### Setting the mean nearest-neighbour distance of SiS2 (P2_1/c) through the pressure

Take SiS2 (P2_1/c). We change its pressure until the mean nearest-neighbour distance is 2.127 Å, within 0.001 Å. The calculations are rVV10, done in VASP. There are runs at 0, 2, 4 and 8 GPa. Those are the only settings we can use.

The first run is at 2 GPa. It gives 2.148 Å. The value came out too high. What we know is that pressure usually brings the atoms closer together. So 4 GPa is the sensible next step. It gives 2.140 Å. A linear estimate from the last two points puts the target near 7.3 GPa. We run at 8 GPa, the closest available setting. That gives 2.127 Å. This meets the target 2.127 Å within the tolerance. No more runs are needed.